Among 10 films with (100) faces that contain selenium, I looked for one with an ionisation energy of 5.50 eV, within 0.06 eV, calculating one at a time with PBEsol in SIESTA 5.4.2. Earlier calculations already give the band gap of every candidate, listed below.

| candidate | crystal structure | film | band gap (eV) |
|---|---|---|---|
| Cd2TeSe(100) | P4/nmm | 8.3 Å | 0.98 |
| ZrHfSe4(100) | I-4m2 | 7.9 Å | 0.35 |
| Zn5Se4S(100) | I-4m2 | 7.9 Å | 2.27 |
| SnPbSe2(100) | P4/nmm | 6.5 Å | 0.33 |
| Zn3Te2Se(100) | Imm2 | 4.2 Å | 2.90 |
| TeSe5(100) | C2 | 15.8 Å | 0.36 |
| Pb5Te2Se3(100) | C2/m | 12.7 Å | 1.01 |
| Nb2SeCO2(100) | P2_1 | 5.4 Å | 0.95 |
| NaCuSe(100) | P4/nmm | 6.0 Å | 0.54 |
| Hf2Ti2SeO7(100) | – | 12 Å, Se at the surface | 1.26 |

The guide here was a trend from earlier results for films with (100) faces that contain selenium, in which a larger band gap mostly comes with a higher ionisation energy.

Starting with ZrHfSe4(100), I got an ionisation energy of 5.35 eV.

Since the result was too low, I moved to a crystal with a larger band gap, NaCuSe(100) (0.54 eV), and got 3.48 eV.

With NaCuSe(100), the value went the wrong way despite the rule of thumb. The band gap evidently isn't the whole story. Since the result was too low, I moved to a crystal with a larger band gap, Zn3Te2Se(100) (2.90 eV), and got 5.50 eV.

This one fits, and the search ended after three runs.